Goal: find, among 13 crystals that contain lead, one with a formation energy of -2.0736 eV/atom (±0.1000 eV/atom). Each candidate is calculated in turn with PBEsol in the unnamed code.

Each candidate's volume per atom, from earlier calculations:

| candidate | structure | volume per atom (Å³) |
|---|---|---|
| HfIn2PbO4 | P-3m1 | 20.4 |
| Fe2Pb | P6_3/mmc | 15.1 |
| Ge4PbC5 | R3m | 13.0 |
| HfTiPb2O6 | P2_1/c | 12.9 |
| SnPb5O8 | P4_22_12 | 18.0 |
| FePdSnPb3 | C2 | 21.6 |
| TaNbPb2S4 | P-3m1 | 21.2 |
| Ag6Au2Pb6BiSb | Amm2 | 23.8 |
| TlIr2Pb2 | P-3m1 | 21.4 |
| SnPbB2O6 | R-3 | 12.1 |
| Ru2SnPb3O9 | P4/mmm | 12.6 |
| In4SnPb3 | I-42m | 28.3 |
| Ti2SnPb3O9 | P4/mmm | 12.5 |

Going by past results for crystals that contain lead, those with a larger volume per atom mostly show a higher formation energy, and the candidate is chosen accordingly.

First up: In4SnPb3, giving 0.0775 eV/atom.

Since the value is too high, the next candidate is SnPb5O8, whose volume per atom is smaller (18.0 Å³). Result: -1.2308 eV/atom.

Above the target. A smaller volume per atom is tried with Ge4PbC5 (13.0 Å³), which gives 0.6804 eV/atom.

That went against the rule of thumb: Ge4PbC5 is further from the target, so more than the volume per atom matters. Since the value is too high, the next candidate is SnPbB2O6, whose volume per atom is smaller (12.1 Å³). Result: -2.0206 eV/atom.

It matches -2.0736 eV/atom, which ends the search after four runs.